The task for La4Zr2HfO12 (R-3) is to find the strain along [11-20] under uniaxial stress that brings its mean nearest-neighbour distance to 2.1510 Å, within 0.0005 Å, using PET-OMat-S calculations in UPET 0.3.1. Available settings for the runs: -1, 0, +1 and +2 %, and no others.

The search starts at 0 %, which gives 2.1492 Å. Result too low at this point. It is known that stretching a crystal usually moves its atoms apart. Following that, +2 % was tried and gave 2.1523 Å. From the last two runs, a linear estimate gives roughly +1.2 %. The closest setting that can be run is +1 %, and it yields 2.1510 Å. This meets the tolerance. Search finished.